A target band gap among crystals that contain gallium

Among 17 crystals that contain gallium, we look for one whose band gap is 5.802 eV, to within 0.100 eV. Each candidate is calculated in turn with HSE06, using VASP 6.6.1. The structures used here are not relaxed with the present method but had been relaxed earlier with r2SCAN.

What we know in advance is the mean atomic mass of each candidate, shown in the table below.

```
candidate      structure  mean atomic mass (u)
Al2Ga3InN6            R3                  38.5
ZnGa2In2CdO8          Pm                  48.2
ScGaO3              C2/m                  32.5
GaCd2AgO4            I-4                  58.3
AlGaInSb3           Imm2                  96.1
Al5GaAs6            P3m1                  54.5
Sc3GaIn2As2N8         Pm                  43.5
GaIn2Sb2As          Imm2                 103.0
Al3Ga3AsP5            Cm                  43.3
Y6Sc4GaInN12        C2/m                  44.4
Al3Ga2Sb4P           R3m                  73.8
AlGaIn2Sb2As2       Pmm2                  90.0
Ga4As3P               Cm                  66.8
Al2GaInP4           Amm2                  45.3
GaIn3Te2S2          F222                  91.7
AlGa2Sb3           I-4m2                  88.6
Al4GaP5              I-4                  33.3
```

For crystals that contain gallium, previous results indicate that the mean atomic mass and the band gap tend to move in opposite directions, those with a higher mean atomic mass mostly having a smaller band gap. We use this to pick candidates.

We begin with Al4GaP5 and obtain 2.303 eV. This is too low, so the next candidate should have a lower mean atomic mass: ScGaO3, with a mean atomic mass of 32.5 u. It gives 5.802 eV. With this, the crystal that matches the target of 5.802 eV has been found.